The aim of this part of the work was to locate the share of Zn replaced by Be for which the volume per atom of ZnTe (zinc blende) equals 23.6 Å³ within a tolerance of 0.3 Å³. The calculations were carried out with PBEsol in VASP 6.6.1. Since runs are possible only at 0, 25, 50, 75 and 100 %, the answer is restricted to these values.

We began at 0 %, where the calculation yields 27.9 Å³.

With the first run at the edge of the range giving too high a value, the search could continue in one direction only, and the run at 25 % then gave 26.4 Å³.

The straight line defined by the last two results crosses the target at approximately 72 %, so the next run was made at 75 %, the nearest available setting. It yields 23.5 Å³.

The result is thus within the tolerance, and the search concluded after three runs in total.